Screening arsenic-doped crystals by maximum gap near the Fermi level

The question is which of 12 arsenic-doped crystals has a maximum gap near the Fermi level of 0.42 eV, within 0.09 eV. The maximum gap near the Fermi level is calculated with r2SCAN+D3(BJ)-ATM in the unnamed plane-wave code, one candidate at a time.

For reference, the table gives the change in volume per atom of all candidates. The numbers are from earlier calculations.

```
candidate,crystal structure,defect,change in volume (%)
MoSeS,R3m,"As-doped, −3% biaxial strain in the (0001) plane, cell of 36 atoms",-0.68
CdCu2GeS4,Pmn2_1,"As-doped, cell of 32 atoms",0.92
Sb2TeSe2,R3m,"As-doped, cell of 35 atoms",-0.85
GaSb,zinc blende,"As-doped, cell of 32 atoms",-1.40
CaO,rock salt,"As-doped, cell of 32 atoms",5.92
Mo4Se3S5,P3m1,"As-doped, cell of 36 atoms",-0.58
ZnCu2SiS4,Pmn2_1,"As-doped, cell of 32 atoms",1.11
Bi2TeI,R-3m,"As-doped, cell of 32 atoms",-2.52
W2SeS3,P3m1,"As-doped, cell of 24 atoms",-0.09
CuBC4N4,P-43m,"As-doped, cell of 40 atoms",3.53
MoSe2,R3m,"As-doped, −0.75% biaxial strain in the (0001) plane, cell of 36 atoms",-1.44
CuPN2,I-42d,"As-doped, cell of 40 atoms",1.48
```

Candidates are chosen with one trend in mind. In earlier results for arsenic-doped crystals, those with a larger change in volume per atom mostly show a larger maximum gap near the Fermi level.

For As-doped Sb2TeSe2, the first candidate, the maximum gap near the Fermi level is 0.52 eV. The result is above the target. The next candidate should have a smaller change in volume per atom. That is As-doped GaSb, at -1.40 %, which gives 0.48 eV. This crystal reaches 0.42 eV within the tolerance. The search stops here.